The runs below search for the biaxial strain in the (0001) plane that gives WTeSe (P-6m2) a minimum direct gap of 0.595 eV, allowing 0.010 eV either way. They were done with rev-vdW-DF2 in VASP 6.6.1. The data set contains runs for -1, -0.5, 0, +0.5 and +1 %, and for no other settings.

The search starts at 0 %, where the result is 0.649 eV. Too high so far. A second point is needed to find the direction, and the run at +0.5 % gives 0.589 eV. The result is within the tolerance, so the search stops here.